At which strain along [010] under uniaxial stress does the uniaxial stress of AlGa3As3P (Amm2) reach -0.8 GPa, within 0.2 GPa? Calculations with PET-OMAD-S in UPET 0.3.1 answer this. Calculations can be done at -1.6, -0.8, +0.8 and +1.6 % and at no other setting.

Starting at +0.8 %, the result is 0.8 GPa.

It is known that more stretching needs more tensile stress. With the current value too high, the search continues at -0.8 %, which yields -0.8 GPa. The search ends here, after two runs: -0.8 % gives -0.8 GPa, close enough to -0.8 GPa.